**Searching sheets that contain titanium for a target ionisation energy**

Our goal is an ionisation energy of 5.668 eV, within 0.060 eV, among 13 sheets that contain titanium. We run r2SCAN in VASP on one candidate at a time.

Earlier calculations give the band gap for each of the candidates, as listed below.

| candidate | band gap (eV) |
|---|---|
| HfTiSe4 | 0.253 |
| TiSnS4 | 0.408 |
| TiSn3S8 | 0.839 |
| Zr3TiS8 | 1.129 |
| TiS3 | 0.545 |
| Zr2HfTiS8 | 1.143 |
| TiPt2TeSe4S | 0.219 |
| TiCrCl6 | 0.604 |
| HfTiS4 | 0.741 |
| ZrHf2TiS8 | 1.144 |
| TiO2 | 3.139 |
| TiSn2S6 | 0.822 |
| Hf3TiS8 | 1.122 |

For sheets that contain titanium, earlier results suggest that the band gap and the ionisation energy rise together: a larger band gap mostly means a higher ionisation energy. The choice of candidate follows this rule.

1. We start with TiSn3S8, which gives 6.807 eV.
2. The value is above the target, so we go to a smaller band gap. TiPt2TeSe4S, with 0.219 eV, gives 4.969 eV.
3. Fitting a straight line to the last two results gives a band gap of about 0.455 eV. The best match left is TiSnS4 (0.408 eV), which comes out at 6.739 eV.
4. The last two results give a linear estimate of about 0.294 eV for the band gap. Of the crystals still left, HfTiSe4 is closest at 0.253 eV. Its result is 5.638 eV.

This is the one we were looking for, found after four runs.